A wanted effective hole mass sought among crystals that contain nitrogen

The search concerns 12 crystals that contain nitrogen, of which one with an effective hole mass of 1.26 mₑ (within 0.06 mₑ) is wanted. Each effective hole mass is calculated separately with AM05 in VASP. Prior to these calculations, the structures had been relaxed with PBE. For each candidate, the band gap from earlier calculations is shown in the table.

```
candidate      structure  band gap (eV)
Si2GeN4               Pm          3.410
Hf2SiN4               Cc          2.227
YScInN3             I4mm          0.607
Y3ScAl6In2N12       P31m          1.832
Ge2N2O            Cmc2_1          2.507
Ti5SiN8              I-4          1.087
YSc6InN8            C2/m          0.348
ScAl2In3N6          P31m          1.265
Y3Sc2Al6InN12       P31m          2.010
YGa4N5              Immm          0.354
YAl4N5              Immm          1.488
Sc2Si3N4O3       P-42_1m          2.343
```

Among crystals that contain nitrogen, a larger effective hole mass is mostly seen where the band gap is larger, according to earlier results. This guides the selection. An effective hole mass of 0.44 mₑ is obtained for the first candidate, YAl4N5. As the value is too low, Ge2N2O is calculated next, its band gap being larger at 2.507 eV. The result is 1.54 mₑ. A band gap of about 2.248 eV is estimated for the target by a straight line through the last two points. Hf2SiN4, with 2.227 eV, comes nearest and yields 2.06 mₑ. Against the rule of thumb, the result for Hf2SiN4 lies further from the target, so other factors besides the band gap must play a role. The search continues. As the value is too high, Y3ScAl6In2N12 is calculated next, its band gap being smaller at 1.832 eV. The result is 1.24 mₑ. The target value of 1.26 mₑ is reached with this crystal, after four runs in total.